# A screen of crystals that contain boron for a chosen density

We search 11 crystals that contain boron for a density of 4.9 g/cm³, within 0.2 g/cm³, and calculate the density for one candidate at a time with PBE in VASP.

Before the search, we collect the known mean atomic mass of every candidate in a table.

```
candidate   structure  mean atomic mass (u)
FePdB2         Pmn2_1                  46.0
CoPdB2          I-4m2                  46.7
MoB2           P6/mmm                  39.2
B6Sb2PN3         P31m                  31.8
Ca3Zn3B2N6       I4mm                  30.1
MnCoB2           Amm2                  33.9
Ga2InBN4         P3m1                  40.1
Al2InBN4         Pmm2                  29.5
B6Sb5N           P31m                  57.3
Sc2Al3BN6          Cm                  22.1
Al3BN4          P-43m                  18.5
```

Among crystals that contain boron, a higher mean atomic mass mostly goes with a higher density, according to earlier results. This guides which candidate I pick next.

For the first candidate, Al3BN4, we obtain 3.3 g/cm³.

Since the last value is too low, the next candidate is Al2InBN4, with a higher mean atomic mass of 29.5 u. We obtain 4.5 g/cm³.

From a linear estimate based on the last two results, we expect the target near a mean atomic mass of 33.2 u. The nearest remaining candidate is MnCoB2, at 33.9 u, which yields 7.0 g/cm³.

We fit a straight line to the last two results and obtain a mean atomic mass of about 30.2 u for the target. The closest remaining candidate, Ca3Zn3B2N6 with 30.1 u, gives 3.8 g/cm³.

The last two results suggest, by a straight line, a mean atomic mass of about 31.4 u for the target. Among the candidates left, B6Sb2PN3 (31.8 u) is nearest, and its result is 4.8 g/cm³.

The search stops here, after five runs, because this crystal meets the target closely enough.